## Al3GaAsP3 (R3m): search over strain along [0001] under uniaxial stress for a target band gap

The question was at which strain along [0001] under uniaxial stress the band gap of Al3GaAsP3 (R3m) came to 1.190 eV, within 0.008 eV. This was answered by PBEsol calculations in VASP. Settings available for the runs: 0, +1, +2 and +3 %. Nothing in between could be run.

Run 1 was made at +1 % and gave 1.242 eV. Since the value was too high and one run gave no direction, the next run was placed at +3 %. Result: 1.132 eV. From a straight line through the last two points, the target lay at about +1.9 %. At +2 %, the nearest available setting, the result was 1.191 eV. The search ended here, since the result was inside the tolerance. Total: three runs.

Runs, in the order made:

```
strain (%)  band gap (eV)
1                   1.242
3                   1.132
2                   1.191
```